At which biaxial strain in the (110) plane does the mean nearest-neighbour distance of ZnCu2GeSe4 (I-42m) reach 2.424 Å, to within 0.001 Å? Calculations with HSE06 in the unnamed plane-wave code are used to find out. Runs are possible at 0, +0.75, +1.5 and +2.25 % and at no other settings.

At 0 %, the starting point, the result is 2.413 Å. The current value is too low. It is known that stretching a crystal usually moves its atoms apart, so the appropriate next step is +0.75 %, for which the value is 2.418 Å. A linear estimate from the last two runs puts the target at roughly +1.65 %. We therefore run at +1.5 %, the closest available setting, and obtain 2.424 Å. This meets the target. The setting sought is +1.5 %, where the value is 2.424 Å, and three runs were needed to find it.